# Crystals of three elements with a specified band gap

Problem: which of 11 crystals of three elements has a band gap of 3.9 eV within 0.1 eV? The band gap is calculated one candidate at a time with HSE12s in VASP. The geometries were taken from a prior relaxation with r2SCAN+rVV10. The mean atomic mass of each candidate, known beforehand, is given in the table.

```
candidate  structure  mean atomic mass (u)
Ga2Ge2Se5      P-3m1                    76
B2PN            Amm2                    17
GaBN2          P-6m2                    27
Ge4Te3Se          Pm                    94
Ge4TeSe3      P2_1/m                    82
AlBN2          P-6m2                    16
InBN2          P-6m2                    38
Ga2Ge2S5       P-3m1                    49
Ga2Ge2Te5      P-3m1                   103
Ga2PN           Amm2                    46
Al2PN           Amm2                    25
```

The choice is guided by earlier results for crystals of three elements, in which a higher mean atomic mass was mostly accompanied by a smaller band gap. Calculation begins with InBN2, which gives 0.0 eV. The value is below the target, which calls for a lower mean atomic mass. AlBN2, at 16 u, gives 3.9 eV. The tolerance is met, and this crystal is the one looked for. The search took two runs.